To locate the pressure giving a maximum atomic spin moment of 0.875 μB (within 0.010 μB) for ScV3As5 (P-62m), a series of PBEsol calculations was run in GPAW. The grid of settings comprised 0, 2, 4 and 6 GPa only.

The initial setting was 0 GPa, giving 0.959 μB. The starting run was made at the end of the available range, and its value was too high. Only settings on one side were left, and 4 GPa was tried next. It gave 0.793 μB. According to a linear estimate based on the last two runs, the target lay at about 2.0 GPa. The next run was therefore made at 2 GPa, giving 0.880 μB. The result met the target of 0.875 μB within the tolerance, so no further runs were made.